TiO2 (P4_2/mnm): the biaxial strain in the (100) plane is sought at which the density equals 4.330 g/cm³ within 0.008 g/cm³. Runs use PET-OMAD-S in UPET 0.3.1. Runs are available only at -2.4, -1.2, 0, +1.2 and +2.4 %.

The search begins at 0 %, with a result of 4.285 g/cm³. The value is too low. Since stretching a crystal usually lowers its density, the next setting is −2.4 %, which gives 4.370 g/cm³. A straight line through the last two runs reaches the target at about −1.3 %. The nearest available setting, −1.2 %, gives 4.327 g/cm³. The target was 4.330 g/cm³. This result is within tolerance, and the search stops here.